Goal: a shear modulus of 128.32 GPa, within 5.00 GPa. Candidates: 11 crystals that contain nitrogen. Method: MACE-MPA-0 in MACE, one candidate per run. From earlier calculations, the volume per atom of each candidate is known:

```
candidate          volume per atom (Å³)
In3AsPN (Pm)                       23.3
Al4Ga4As5N3 (Pm)                   18.1
Hf5SnN8 (R-3m)                     13.2
HfW2MoN4 (P-3m1)                   10.6
NbCrMo2N4 (P-6m2)                   9.9
Ta4NbVC2N4 (P3m1)                  10.7
Sc3InN4 (C2/m)                     11.8
TaCrN2 (P-6)                       10.0
Ta5V5N12 (P321)                    10.3
TiMoCN (Pm)                         9.9
ZrIn3N4 (Pm-3m)                    13.1
```

In crystals that contain nitrogen, volume per atom and shear modulus mostly move in opposite directions: a larger volume per atom goes with a lower shear modulus. Earlier results show this, and we use it here.

1. We start with ZrIn3N4. The result is 69.63 GPa.
2. Too low. We move to a smaller volume per atom and pick NbCrMo2N4, whose volume per atom is 9.9 Å³. This gives 175.09 GPa.
3. A straight line through the last two results puts the target at a volume per atom of about 11.3 Å³. Of the remaining candidates, Sc3InN4 comes nearest (11.8 Å³). It gives 130.36 GPa.

So the search ends with this crystal, close enough to 128.32 GPa.